Search over share of Sb replaced by As for a chosen Young's modulus of Al3GaSb4 (P-43m)

For Al3GaSb4 (P-43m) I look for the share of Sb replaced by As that brings the Young's modulus to 102 GPa, give or take 1 GPa, using PBEsol in GPAW. I can only run the calculations at 0, 25, 50, 75 and 100 %.

The first setting I try is 0 %. Result: 75 GPa. My first run was at one end of the range of settings, and its value came out too low. That leaves only settings on one side, so I ran 25 % next. It gives 80 GPa. Closer, but not there yet. I go on to 50 %, which gives 86 GPa. Right direction, too small a step. Next run at 100 %: 102 GPa. That is within the tolerance, so I stop here after four runs.

I list the runs above again in the table, in the order in which they were made.

<table>
<tr><th>share replaced (%)</th><th>Young's modulus (GPa)</th></tr>
<tr><td>0</td><td>75</td></tr>
<tr><td>25</td><td>80</td></tr>
<tr><td>50</td><td>86</td></tr>
<tr><td>100</td><td>102</td></tr>
</table>